**Picking one of the crystals of three elements by its density**

Which of these 12 crystals of three elements has a density of 3.452 g/cm³, within 0.200 g/cm³? To find out, I calculate the density for one candidate at a time with r2SCAN in VASP. Here are the candidates with their mean atomic masses, which are known in advance:

| candidate | mean atomic mass (u) |
|---|---|
| Ca2ZnN2 (I4/mmm) | 34.71 |
| VNiP (half-Heusler) | 46.87 |
| ZnCd5Te6 (P31m) | 116.09 |
| TaNiSi2 (Pmn2_1) | 73.95 |
| GaAl3As4 (P-43m) | 56.29 |
| SrSi2Ge2 (P-3m1) | 57.81 |
| ZrSiO4 (F-43m) | 30.55 |
| K2WO4 (C2/m) | 46.58 |
| TiTaC2 (R-3m) | 63.21 |
| GaAgTe2 (R3m) | 108.20 |
| HfTiSi4 (Amm2) | 56.45 |
| SrAl2Ge2 (P-3m1) | 57.37 |

What helps here is that, for crystals of three elements, earlier results show a higher mean atomic mass mostly going with a higher density. I picked candidates on that basis.

The first calculation, for HfTiSi4, gave 6.161 g/cm³.

The result lies above the target. The next candidate was ZrSiO4, with a lower mean atomic mass of 30.55 u, and it gave 2.172 g/cm³.

Drawing a straight line through the last two results, the target should lie near a mean atomic mass of 38.86 u. The closest remaining candidate is Ca2ZnN2 (34.71 u), which gave 3.586 g/cm³.

Since that is close enough to 3.452 g/cm³, this crystal is the one the search was meant to find, and the search ends after three runs.